Using GPAW 26.7.0 with LDA, I determine at which biaxial strain in the (0001) plane the strain normal to the plane of SnSeS (P3m1) is -1.8 %, to within 0.2 %. I can run the calculations only at the following settings: -1.5, -0.75, +0.75 and +1.5 %.

I begin with a run at +0.75 % and obtain -0.9 %. The last run left the value too high. Given that a crystal that is stretched in a plane usually gets thinner across it, the next setting should be +1.5 %. With it I get -1.9 %.

This is close enough to -1.8 %, so no further run is needed. Interpolated between the runs, the value of exactly -1.8 % lies at about +1.425 %.